The transverse speed of sound was to come to 9.81 km/s, within 0.30 km/s, for one of 9 elemental crystals. The candidates were calculated singly with Tersoff in LAMMPS 22 Jul 2025. The candidates, with their mean nearest-neighbour distance from earlier calculations, were as follows.

```
candidate,structure,mean nearest-neighbour distance (Å)
Si,Cmcm,2.352
Ge,diamond,2.449
C,P6_3/mmc,1.544
Ge,Ia-3,2.397
Si,Ia-3,2.320
Ge,I4/mmm,2.437
Ge,P4_32_12,2.499
Si,I4/mmm,2.335
C,R-3,1.558
```

For elemental crystals, a larger mean nearest-neighbour distance had mostly gone with a lower transverse speed of sound in earlier results, and this was used to decide which candidate to try.

Ge (P4_32_12) came first and gave a transverse speed of sound of 1.99 km/s.

Too low, so the search moved to a smaller mean nearest-neighbour distance, choosing C (P6_3/mmc) at 1.544 Å. It gave 12.77 km/s.

Too high, so the search moved to a larger mean nearest-neighbour distance, choosing C (R-3) at 1.558 Å. It gave 9.84 km/s.

This crystal met the target within the tolerance, so the search ended here.